## The density of ZrTiN2 (Cmmm) as a function of biaxial strain in the (010) plane

Calculations with PET-MAD-S 1.6 in UPET 0.3.1 are used to find the biaxial strain in the (010) plane at which the density of ZrTiN2 (Cmmm) comes to 6.45 g/cm³, to within 0.01 g/cm³. Calculations are available only at -1, -0.5, 0, +0.5 and +1 %.

Starting at 0 %, the calculation gives 6.37 g/cm³. So far the result is too low. It is known that stretching a crystal usually lowers its density. The search therefore moves to −1 %, and the result there is 6.45 g/cm³. The run at −1 %, giving 6.45 g/cm³, satisfies the target. The search is complete after two runs.